Finding the share of Zn replaced by Mg for a target lattice parameter c in Zn2SeS (P-4m2)

We look for the share of Zn replaced by Mg that brings the lattice parameter c of Zn2SeS (P-4m2) to 5.5576 Å (tolerance 0.0100 Å), calculating with PBEsol in GPAW. Settings available for runs: 0, 25, 50, 75 and 100 %. Intermediate values are not covered.

At 75 %, the calculation gives 5.7027 Å. Too high, but one run alone gives no direction. A second run at 100 % gives 5.7832 Å. A straight line through the last two runs reaches the target at about 30 %. The nearest available setting is 25 %, which gives 5.5609 Å. That is close enough to the target of 5.5576 Å, and no further runs are needed.